Take 11 crystals that contain platinum. We look for an elastic constant C44 of 123.85 GPa, with a tolerance of 2.00 GPa. We calculate one crystal after another with EAM in LAMMPS.

Earlier calculations already give the volume per atom for each candidate. The table shows them.

\begin{tabular}{lrr}
\hline
candidate & structure & volume per atom (Å³) \\
\hline
Pd2Pt3 & I4/mmm & 14.8 \\
Fe3Ni3Pt2 & P4mm & 11.6 \\
Co3PdPt2 & P4/mmm & 13.0 \\
Co5Ni2Pt3 & P4/mmm & 12.1 \\
Fe6Ni5Pt & P4/mmm & 11.6 \\
CuPt8 & I4/mmm & 14.5 \\
Fe3Co4Pt & P4/mmm & 11.4 \\
TaPtMo2 & P4\_2/mmc & 16.6 \\
Fe6Co6NiPt & P4mm & 11.5 \\
FeNi4Pd2Pt & P4mm & 12.3 \\
FeNi5Pt2 & P4/mmm & 11.5 \\
\hline
\end{tabular}

Earlier results give us a hint for crystals that contain platinum. Those with a larger volume per atom mostly have a lower elastic constant C44. We let this guide the choice. The search begins with Co3PdPt2. Its elastic constant C44 is 97.33 GPa. The value is below the target. Next comes a crystal with a smaller volume per atom: Fe3Co4Pt, at 11.4 Å³. Its result is 133.86 GPa. The result is too high, so the next volume per atom should be larger. FeNi4Pd2Pt has 12.3 Å³. It gives 93.72 GPa. Below target. We go to Fe6Co6NiPt, with its smaller volume per atom of 11.5 Å³, and get 124.48 GPa. This meets 123.85 GPa within the tolerance. So the search has found its crystal.